**Finding the pressure that gives LiCl (wurtzite) its target minimum direct gap**

This memo tracks a search: for LiCl (wurtzite), what pressure brings the minimum direct gap to 7.521 eV within 0.020 eV? Each run uses HSE06@PBE in GPAW 26.7.0. The geometries were taken as relaxed with PBE, a different method from the one used for these results. The settings available for runs are 0, 1, 2, 3 and 4 GPa, and only those.

First up is 0 GPa, giving 7.184 eV. The starting run used an end-of-range setting, and the result undershot. Only one side is left to try, so 2 GPa comes next, with a result of 7.419 eV. From the last two runs, a linear estimate lands at about 2.9 GPa. The closest setting we can use is 3 GPa. Result: 7.518 eV. Close enough to the target of 7.521 eV, so we are done after three runs.